### Volume per atom of BaPd2SeC (P4mm) as a function of biaxial strain in the (100) plane

At what biaxial strain in the (100) plane does the volume per atom of BaPd2SeC (P4mm) equal 18.770 Å³ to within 0.040 Å³? This is determined by PBEsol calculations in VASP. Runs can be performed at -1, 0, +1 and +2 %, and at no other setting.

At 0 % the calculation yields 18.886 Å³. Present result: too high. Relevant relation: stretching a crystal usually gives it more volume. Next setting: -1 %. Result at -1 %: 18.687 Å³. Settings -1 % and 0 % are adjacent, and the target 18.770 Å³ falls between their results. Neither lies within the tolerance. Closest setting: -1 %, with 18.687 Å³. Estimated setting for the target, by linear interpolation: about -0.6 %.